# A crystal with the wanted Young's modulus among crystals that contain lead

The aim is to find, among 12 crystals that contain lead, one with a Young's modulus of 108.1 GPa, within 3.0 GPa. We calculate the Young's modulus for one candidate at a time with vdW-DF-cx in SIESTA 5.4.2.

Here is the volume per atom for each candidate, taken from earlier calculations.

\begin{tabular}{lrr}
\hline
candidate & structure & volume per atom (Å³) \\
\hline
PbSe & NiAs type & 29.7 \\
Ca3PbO & Pm-3m & 22.3 \\
YPbPS & P4/mmm & 24.1 \\
YPb3 & Cu3Au type & 28.3 \\
Sr3PbO & Pm-3m & 27.0 \\
YPbPTe & P4/mmm & 28.2 \\
HgPbTe2 & R-3m & 30.8 \\
Pb2SeS & R-3m & 27.9 \\
Mg2Pb & antifluorite & 27.3 \\
Ba3PbO & Pm-3m & 32.2 \\
PbSe & Cmcm & 28.6 \\
BaNb2PbO6 & Fm-3m & 13.5 \\
\hline
\end{tabular}

Earlier results for crystals that contain lead show that those with a larger volume per atom mostly have a lower Young's modulus. This helps decide which candidate to try next.

A first calculation for PbSe (NiAs type) gives a Young's modulus of 63.0 GPa.

That is too low, so next comes a crystal with a smaller volume per atom: YPbPS, at 24.1 Å³. It gives 109.6 GPa.

That matches the target of 108.1 GPa, so the search ends here.